Target: a volume per atom of 13.906 Å³ for AgCNO (P2_1/m), within 0.100 Å³. Setting: pressure. Method: rev-vdW-DF2 in VASP. The available settings are limited to 0, 1.5, 3 and 4.5 GPa.

We start at 3 GPa, which gives 13.269 Å³. The value so far is too low. Since pressure lowers the volume per atom, the next run uses 0 GPa, which gives 14.947 Å³.

A straight line through the last two runs reaches the target at about 1.9 GPa. The nearest available setting is 1.5 GPa, which gives 13.920 Å³. That falls within tolerance, which finishes the search in three runs.